For 11 crystals of space group I4/mmm that contain silicon, the net spin moment per atom outside the frozen 4f shells is calculated successively with PBE in VASP 6.6.1 until one is found with a value of 0.351 μB, within 0.010 μB. Earlier calculations provide the volume per atom of each candidate, as listed in the following table.

| candidate | volume per atom (Å³) |
|---|---|
| Tm2Hf2V4Si7 | 16.2 |
| Sm4Co4Si5As2 | 16.7 |
| TmFeNiSi3 | 14.9 |
| Tm2Hf2Mn4Si7 | 15.2 |
| Ho4Fe4Si7 | 15.7 |
| Ho2Ti2Mn4Si7 | 14.8 |
| Sm3Co4Si16 | 16.2 |
| ErFe2Si3 | 15.1 |
| LaTm4Fe10Si10 | 15.0 |
| NdMn2Si3 | 16.9 |
| La2ErMn6Si6 | 16.6 |

The choice of candidates rests on earlier findings for crystals of space group I4/mmm that contain silicon, according to which their volumes per atom and net spin moments per atom outside the frozen 4f shells mostly vary in opposite directions.

1. The first calculation concerns NdMn2Si3 and yields a net spin moment per atom outside the frozen 4f shells of 0.000 μB.
2. Since the value falls short of the target, the search turns to a crystal with a smaller volume per atom, namely ErFe2Si3 (15.1 Å³). The result is 0.068 μB.
3. The value lies below the target. The next candidate is therefore Ho2Ti2Mn4Si7, with a smaller volume per atom of 14.8 Å³, and its calculation yields 0.351 μB.

The result matches the target of 0.351 μB, so this crystal is the one sought, found after three runs.